**Finding a match for a given effective hole mass in crystals that contain zinc**

Search among 8 crystals that contain zinc for an effective hole mass of 2.233 mₑ, tolerance 0.080 mₑ. Method: r2SCAN in GPAW 26.7.0, one candidate per run. Geometry relaxation was done with a different method, PBEsol, before these calculations. The table lists the band gap for each candidate, from earlier calculations.

| candidate | structure | band gap (eV) |
|---|---|---|
| Na2Zn2SeC | P4mm | 0.905 |
| MgZnGe2O6 | R3 | 3.655 |
| MgZnSi2O6 | R3 | 5.412 |
| MgZnGeSnO6 | R3 | 3.058 |
| MgZnSn2O6 | R3 | 2.669 |
| ZnGa2Te4 | I-4 | 1.268 |
| Li4Zn4AsP3 | P-43m | 1.295 |
| Ta2ZnO6 | P4_2/mnm | 3.435 |

Earlier results for crystals that contain zinc show that a larger band gap mostly goes with a larger effective hole mass. This guides the choice.

We start with MgZnSn2O6. Result: 2.080 mₑ. Below target. Next candidate: MgZnGeSnO6, whose band gap is larger at 3.058 eV. Result: 2.267 mₑ. This is the crystal in question, and the search is done.